Screening crystals that contain tellurium for a target maximum instantaneous d-shell moment

Using PBEsol+DMFT in w2dynamics 1.1.5 on the bands of Quantum ESPRESSO 7.5, we calculate the maximum instantaneous d-shell moment of 12 crystals that contain tellurium one by one until we find a maximum instantaneous d-shell moment of 1.233 μB within 0.200 μB. Before the calculations, all structures were relaxed with a different method, r2SCAN. The DMFT results are for the paramagnetic state at 600 K.

The table below lists the maximum lasting d-shell moment for each candidate, taken from earlier calculations.

\begin{tabular}{lrr}
\hline
candidate & structure & max. lasting moment of a d shell (μB) \\
\hline
Hf5TiTe6 & P-62m & 0.101 \\
PdTeSe & P3m1 & 0.033 \\
NbTe4 & P4/mcc & 0.070 \\
Mn3TeO6 & R-3 & 4.854 \\
MnCu2GeTe4 & I-42m & 4.303 \\
ZrRuTe & half-Heusler & 0.000 \\
Mn2GaAgTe4 & I-42m & 4.804 \\
NiTe2 & CdI2 type & 0.069 \\
CoTe2 & CdI2 type & 0.074 \\
MgNi2Te3 & P6\_322 & 0.233 \\
PdPtTe4 & P-3m1 & 0.044 \\
MnCu4HgGe2Te8 & Amm2 & 4.307 \\
\hline
\end{tabular}

Previous results for crystals that contain tellurium indicate that the maximum instantaneous d-shell moment is mostly larger when the maximum lasting d-shell moment is larger. That helps us choose among the candidates.

Starting with Hf5TiTe6, we find a maximum instantaneous d-shell moment of 1.691 μB.

The value exceeds the target, so ZrRuTe, with a smaller maximum lasting d-shell moment of 0.000 μB, comes next and gives 1.417 μB.

This is the crystal that meets the target of 1.233 μB, so the search is complete.